# The biaxial strain in the (001) plane at which Mg2ZnCdO4 (Pm) reaches the wanted density

The aim was a density of 4.73 g/cm³ for Mg2ZnCdO4 (Pm), within 0.01 g/cm³, by adjusting the biaxial strain in the (001) plane. All runs were PBEsol calculations in the unnamed plane-wave code. The calculations can only be run at -0.8, 0, +0.8 and +1.6 %.

A first calculation at 0 % came out at 4.70 g/cm³.

Because stretching a crystal usually lowers its density, a value that is too low tells you which side of the range to search. I therefore went to −0.8 % and got 4.73 g/cm³.

That falls within the tolerance, so no further runs were needed.